For Li2TaNbO6 (Amm2), we are looking for the biaxial strain in the (100) plane that gives a volume per atom of 14.065 Å³ within 0.030 Å³. Each run is a PET-OMat-S calculation in UPET. For now, the set of settings we can run is limited to -1.5, -0.75, 0, +0.75 and +1.5 %.

We started at 0 % and got 14.396 Å³. So far the result is too high. Since stretching a crystal usually gives it more volume, we moved to -0.75 % next, and that gave 14.237 Å³. A linear estimate from the last two runs points to about -1.56 %. The nearest available setting is -1.5 %, and it gives 14.078 Å³. This is close enough to the target of 14.065 Å³, and we stop after three runs.